This section looks for a crystal among 12 crystals of space group Imm2 that contain nitrogen whose formation energy is −0.500 eV/atom, give or take 0.040 eV/atom. Candidates are calculated one by one with PBE+D3(BJ) in Quantum ESPRESSO 7.5. We already know the mean atomic mass of each candidate, collected in the table below.

| candidate | mean atomic mass (u) |
|---|---|
| InB7PN7 | 19.97 |
| B4SbN3 | 25.88 |
| AgS2N | 46.50 |
| B7SbN8 | 19.34 |
| AlB7N8 | 13.42 |
| B3SbN4 | 26.28 |
| AlB7PN7 | 14.48 |
| InB7N8 | 18.91 |
| B4PN3 | 14.53 |
| AlB3N4 | 14.43 |
| In3B5N8 | 31.91 |
| InB3N4 | 25.41 |

Earlier work on crystals of space group Imm2 that contain nitrogen suggests a helpful rule for them: where the mean atomic mass is higher, the formation energy is mostly higher as well. This guides the choice.

We begin with In3B5N8, whose formation energy comes out as 0.053 eV/atom. Too high, so a lower mean atomic mass is called for. The next choice is B7SbN8, at 19.34 u, and it yields −0.309 eV/atom. The last result is too high, which points to a crystal with a lower mean atomic mass. For B4PN3, with 14.53 u, we get −0.519 eV/atom. That settles it: this is the crystal the search set out to find.